**Target Fermi velocity of Lu2TlAg (Heusler) and the pressure that yields it**

Using GPAW with PBEsol, we locate the pressure at which Lu2TlAg (Heusler) reaches a Fermi velocity of 2.95 ×10⁵ m/s to within 0.01 ×10⁵ m/s. The available settings are limited to 0, 1.5, 3, 4.5 and 6 GPa.

Our starting point is 0 GPa, with a result of 3.12 ×10⁵ m/s. The result at the extreme setting exceeds the target, which leaves settings on a single side. Of these, 1.5 GPa is the next to run, and it returns 3.03 ×10⁵ m/s.

A straight line through the last two runs reaches the target at about 2.8 GPa. The nearest available setting is 3 GPa, which gives 2.95 ×10⁵ m/s. This satisfies the tolerance, and the search concludes.

The table below lists all runs described above in the order in which we performed them.

| pressure (GPa) | mean Fermi velocity (×10⁵ m/s) |
|---|---|
| 0 | 3.12 |
| 1.5 | 3.03 |
| 3 | 2.95 |